This search covers 14 crystals that contain tantalum. The goal is a formation energy of -0.2419 eV/atom, within 0.0200 eV/atom. Candidates are calculated one at a time with PET-OMAD-S in UPET.

The mean nearest-neighbour distance of each candidate was calculated earlier. The next table gives these values.

| candidate | mean nearest-neighbour distance (Å) |
|---|---|
| HfTa3Si4 (Pm) | 2.52 |
| HfTaC2 (C2/m) | 2.24 |
| Ta2V2SiC3 (R3m) | 2.17 |
| Ta2AsP (Amm2) | 2.53 |
| Ta6AlSb (Pm-3) | 2.66 |
| Ti4Ta2NbMoC8 (Pm) | 2.17 |
| Ta2Al12WMo (Pmmm) | 2.69 |
| ScTaInC (P6_3mc) | 2.40 |
| TaNbWC3 (P3m1) | 2.20 |
| Ta2Pt6Si (P-6) | 2.61 |
| TaSiGe (P3_212) | 2.61 |
| TaNbRu2 (Heusler) | 2.72 |
| HfTaVC3 (P-3m1) | 2.17 |
| Ti2TaW3 (P3m1) | 2.71 |

Earlier results for crystals that contain tantalum show a trend. Those with a larger mean nearest-neighbour distance mostly have a higher formation energy. We use this to choose the next candidate.

TaSiGe is calculated first. Its formation energy is -0.4339 eV/atom. This is too low. So we pick a crystal with a larger mean nearest-neighbour distance: TaNbRu2, with 2.72 Å. It gives -0.2291 eV/atom. TaNbRu2 meets the target with -0.2291 eV/atom. The search took two runs.